We seek the strain along the line at right angles to a shortest lattice vector under uniaxial stress for which the electron affinity of MoTe2 (single layer) equals 3.90 eV within 0.01 eV. The calculations are done with LDA using GPAW 26.7.0. Calculations could be carried out at 0, +1.5, +3 and +4.5 % and at no other settings.

Run one is at +4.5 %, with a result of 4.15 eV. Since the first setting lies at one end of the range, a result that is too high leaves only one side open. The search moves to +1.5 %. This run gives 3.98 eV.

By a linear estimate, the target lies at roughly +0.1 %. The run is made at 0 %, the nearest available setting. It returns 3.90 eV. This value meets the target of 3.90 eV within the tolerance. The search is complete.